The aim was to find the pressure at which the lattice parameter a of CrW2MoO12 (Imm2) reached 7.2182 Å, within 0.0070 Å. Each run was a PBEsol calculation in VASP. Only 0, 4, 8 and 16 GPa were available as settings for the runs.

At 0 GPa, the first result was 7.3587 Å. The value so far was too high. Since pressure usually shortens the lattice parameters, the next run used 4 GPa, which gave 7.3304 Å. From the last two runs, a linear estimate placed the target near 19.9 GPa. The closest setting that could be used was 16 GPa, where the value was 7.2214 Å. This met the target within the tolerance. In all, three runs were made.

The following table records every run described above, in order of execution.

| pressure (GPa) | a (Å) |
|---|---|
| 0 | 7.3587 |
| 4 | 7.3304 |
| 16 | 7.2214 |